To pin down the pressure at which MoB2 (P6/mmm) had a volume per atom of 8.42 Å³, within 0.02 Å³, a series of PBEsol runs was made in GPAW. Only a fixed set of settings was available for the simulations: 0, 5, 10, 15 and 20 GPa.

The first run, at 0 GPa, gave 8.62 Å³. The value so far was too high. Since pressure lowers the volume per atom, the next run used 5 GPa, which gave 8.49 Å³.

A straight line through the last two runs reached the target at about 7.7 GPa. The nearest available setting was 10 GPa, which gave 8.37 Å³. In the end the target of 8.42 Å³ was bracketed but not met. The results for the neighbouring settings 5 GPa and 10 GPa both fell outside the tolerance, with 10 GPa nearer at 8.37 Å³. Joining them with a straight line gave an estimate of about 7.9 GPa for the point where the target would be reached.

The table that follows records all the runs in the order they took place.

\begin{tabular}{lr}
\hline
pressure (GPa) & volume per atom (Å³) \\
\hline
0 & 8.62 \\
5 & 8.49 \\
10 & 8.37 \\
\hline
\end{tabular}